The task is to find, among 9 crystals of 5 elements, a crystal with a band gap of 1.601 eV within 0.090 eV. We use PBEsol in Quantum ESPRESSO 7.5 and treat the candidates one by one.

For every candidate the mean atomic mass is already known. The table gives it.

```
candidate      structure  mean atomic mass (u)
SrLi2TaNbSe7        Cmmm                 77.35
BaNaHfBiO6         F-43m                 64.38
Cs2Rb2CuIrC4        P3m1                 74.06
Sc2GaInB2N6           C2                 31.68
GaIn2SbAsP            Pm                 87.84
MgZn2CdSi2O8        C2/m                 32.26
Ti2NbVPdSi3         Pmm2                 53.78
KCaNbSnO6          F-43m                 38.68
Ga2In4Sb2AsP3         Cm                 84.17
```

The choice of the next candidate follows a trend seen in earlier results for crystals of 5 elements: a higher mean atomic mass mostly comes with a smaller band gap.

The first candidate is Ga2In4Sb2AsP3, and its band gap comes out as 0.000 eV. This result is too low, so we turn to a crystal with a lower mean atomic mass: Ti2NbVPdSi3, whose mean atomic mass is 53.78 u. It gives 0.000 eV. Too low a value calls for a lower mean atomic mass. With 31.68 u, Sc2GaInB2N6 fits, and its calculation yields 1.654 eV. The crystal therefore satisfies the condition, and the search stops here.